### Determination of the pressure that gave HfB2 (P6/mmm) the wanted lattice parameter a

At which pressure does the lattice parameter a of HfB2 (P6/mmm) come to 3.071 Å, within 0.002 Å? PET-MAD-S 1.6 calculations in UPET were used to find out. Only the settings 0, 2.5, 5, 7.5 and 10 GPa were available for runs.

At 7.5 GPa, the initial run yielded 3.082 Å. The last result was too high. The next setting, 10 GPa, was chosen on the side indicated by the fact that pressure usually shortens the lattice parameters. It gave 3.072 Å. This was within the tolerance, and the search ended after two runs.